Searching crystals of space group Immm for a target transverse speed of sound

The target is a transverse speed of sound of 4.421 km/s, with a tolerance of 0.080 km/s. We compute candidates from 8 crystals of space group Immm one after the other, using PET-OMat-S in UPET.

The following table gives the mean nearest-neighbour distance of the candidates, as obtained in earlier calculations.

| candidate | mean nearest-neighbour distance (Å) |
|---|---|
| CoIr2Si6 | 2.3676 |
| Sc2ZrN3 | 2.2664 |
| Zr2Hf2TiN5 | 2.2390 |
| Fe2Ni3 | 2.4886 |
| Al2Se3 | 2.5323 |
| CoNi4Si10 | 2.3247 |
| Zr3Ti4N7 | 2.1597 |
| Zr2TiN3 | 2.2188 |

Among crystals of space group Immm, a larger mean nearest-neighbour distance has mostly gone together with a lower transverse speed of sound in earlier results, and the search makes use of this.

For CoIr2Si6, the first candidate, we obtain a transverse speed of sound of 2.347 km/s. The result lies below the target. We move to a smaller mean nearest-neighbour distance and choose Zr3Ti4N7 (2.1597 Å), which yields 4.668 km/s. A straight line through the last two results puts the target at a mean nearest-neighbour distance of about 2.1818 Å. Among the remaining candidates Zr2TiN3 comes nearest (2.2188 Å), and it gives 4.406 km/s. This crystal matches the target of 4.421 km/s, and the search stops after three runs.